Target: a formation energy of -0.46 eV/atom, give or take 0.07 eV/atom. Candidates: 13 crystals that contain aluminium. Method: PBE in VASP 6.6.1, one crystal per run. Known mean nearest-neighbour distances of the candidates, from earlier calculations:

```
candidate           mean nearest-neighbour distance (Å)
AlIn3BiP3 (Amm2)                                 2.6425
Al5GaN6 (P3m1)                                   1.9108
Al8CuAg3 (C222)                                  2.6345
BeAl2Ni3 (P-3m1)                                 2.3999
AlCdNi6C2 (P4/mmm)                               2.0543
Y4AlInN6 (Pmmn)                                  2.3285
La2AlNiO6 (P4/mmm)                               2.0618
TiTaAl9Ni (Fmm2)                                 2.6925
AlRu (CsCl type)                                 2.6009
Al3Co2Cu (C2/m)                                  2.4856
Sc3AlN4 (Cmmm)                                   2.1872
AlCo (WC type)                                   2.4674
MgAl (R-3m)                                      2.9876
```

For crystals that contain aluminium, earlier results point one way: a larger mean nearest-neighbour distance mostly comes with a higher formation energy. The choice of candidate follows this.

1. The first crystal calculated is AlIn3BiP3. Result: -0.03 eV/atom.
2. Too high. So next a crystal with a smaller mean nearest-neighbour distance: AlCo, whose mean nearest-neighbour distance is 2.4674 Å. It gives -0.34 eV/atom.
3. Join the last two results with a straight line and the target falls at a mean nearest-neighbour distance near 2.3996 Å. We take BeAl2Ni3, with 2.3999 Å, and get -0.55 eV/atom.

After three runs, the search ends without a match. The rule behind the search, together with the results, puts the mean nearest-neighbour distance of the wanted crystal between 2.3999 Å and 2.4674 Å, and no candidate we have not yet tried lies in that interval. The nearest result was for BeAl2Ni3, with -0.55 eV/atom.